# NiGe (Pnma): finding the thickness of a film with (110) faces that gives the wanted density of states near the Fermi level

Question: at which thickness of a film with (110) faces does the density of states near the Fermi level of NiGe (Pnma) reach 0.433 states/eV per atom, within 0.010 states/eV per atom? Calculations with r2SCAN in VASP are used to find out. The crystal structures were relaxed beforehand with PBEsol. Runs can be done only at 4.3, 5.8, 7.2 and 8.7 Å.

Run 1, at 7.2 Å, yields 0.515 states/eV per atom. Since the value is too high and the trend is unknown, a test run follows at 4.3 Å: 0.700 states/eV per atom. Wrong direction. The next run goes to the other side, 8.7 Å, and gives 0.431 states/eV per atom. Target reached, and the search ends after three runs.

Each run from the steps above appears here in sequence.

| thickness (Å) | DOS within 0.2 eV of the Fermi level (states/eV per atom) |
|---|---|
| 7.2 | 0.515 |
| 4.3 | 0.700 |
| 8.7 | 0.431 |